This search looks for the strain along [0001] under uniaxial stress that gives La (P6_3/mmc) a volume per atom of 37.52 Å³, within 0.04 Å³. All runs use r2SCAN in the unnamed plane-wave code. The choice is limited to 0, +1, +2 and +3 %. Runs at other settings are not possible.

The first run is at 0 %. It gives 37.25 Å³. The result is too low. From physics, stretching a crystal usually gives it more volume. That points to +1 % as the next setting. +1 % gives 37.52 Å³. The value is within the tolerance. The target was 37.52 Å³. Runs made: two runs.